We have 11 crystals that contain tellurium and want one with a minimum direct gap of 2.5 eV, within 0.1 eV. The minimum direct gap is calculated for one candidate at a time, with HSE06@PBE using GPAW. These calculations start from structures that had been relaxed with PBE, not with the method used for the values themselves.

The following table lists the candidates together with their mean atomic mass, which is already known.

| candidate | structure | mean atomic mass (u) |
|---|---|---|
| Zn6Te5S | Cm | 88.53 |
| TeO3 | R-3c | 43.90 |
| B2TeS2 | I4_1md | 42.67 |
| Na2Li2TeSe3 | P3m1 | 53.05 |
| HgTe | P3_121 | 164.09 |
| PtTeS | F-43m | 118.25 |
| MoTe3O12 | R-3 | 41.92 |
| Zn6Cd2Te2SeS5 | Cmm2 | 69.47 |
| Bi2Sb2Te5Se | Pm | 137.85 |
| Ge3Te2S | P-3m1 | 84.19 |
| Mg2TeS | R3m | 52.07 |

Earlier results for crystals that contain tellurium show that those with a higher mean atomic mass mostly have a smaller minimum direct gap, and this guides the choice of candidates.

The first candidate is Zn6Te5S, with a minimum direct gap of 1.6 eV.

That is too low, so the next candidate should have a lower mean atomic mass: TeO3, at 43.90 u. It gives 2.4 eV.

This crystal therefore meets the target, and the search stops after two runs.